**Pressure needed for a target density of Ti5Si3Ge2 (P2/m)**

Task: set the pressure so that the density of Ti5Si3Ge2 (P2/m) is 5.347 g/cm³, within 0.008 g/cm³. Method: r2SCAN. Program: VASP. Runs are possible only at 0, 1.5, 3 and 4.5 GPa.

Start at 0 GPa. The run gives 5.234 g/cm³. The value so far is too low. Since pressure raises the density, the next setting is 1.5 GPa. It gives 5.291 g/cm³. A straight line through the last two runs reaches the target at about 3.0 GPa. The nearest available setting is 3 GPa. It gives 5.345 g/cm³. This lies within the tolerance. The search is complete after three runs.